My aim was a crystal with a density of 2.97 g/cm³, within 0.20 g/cm³, chosen from 13 crystals of space group I-42d. I calculated each candidate's density in turn with MACE-MPA-0 in MACE. The mean atomic mass is already known for all candidates, as listed here:

| candidate | mean atomic mass (u) |
|---|---|
| AgGaS2 | 60.43 |
| SiO2 | 20.03 |
| LiGaS2 | 35.20 |
| SnO2 | 50.24 |
| BeSiAs2 | 46.74 |
| GaInAs2 | 83.60 |
| LiBS2 | 20.47 |
| CdSnP2 | 73.27 |
| ZnBeO2 | 26.60 |
| MgHfN2 | 57.70 |
| CaTiN2 | 28.99 |
| CuSnP2 | 61.05 |
| GeSn3 | 107.19 |

Earlier results offer a useful hint for crystals of space group I-42d. Those with a higher mean atomic mass mostly also have a higher density, so I chose with that in mind. First up is GeSn3, with a density of 6.85 g/cm³. The result is above the target, so I picked LiGaS2, whose mean atomic mass is lower at 35.20 u. It gives 2.84 g/cm³. With this, the search is over: this crystal is the one I was after.